For InAlSb2 (R3m), the shear strain between [11-20] and [0001] is sought that yields a band gap of 0.883 eV, with a tolerance of 0.009 eV. Answers are obtained from HSE06 calculations carried out with VASP. The crystal structures entering these calculations had been optimized with PBE. The available runs are restricted to settings of 0, +2.25, +4.5 and +6.75 %.

A first calculation is made at 0 %, giving 0.904 eV. A result that is too high at the outermost setting leaves only one direction open. The subsequent run therefore used +4.5 %, for which the value was 0.815 eV. With the target enclosed by the results at 0 % and +4.5 %, we proceed to +2.25 %, which lies between them, and obtain 0.878 eV. The value thus meets the target of 0.883 eV within the stated tolerance, and the search ends here after three runs. From the interpolated results, exactly 0.883 eV corresponds to a setting of about +1.82 %.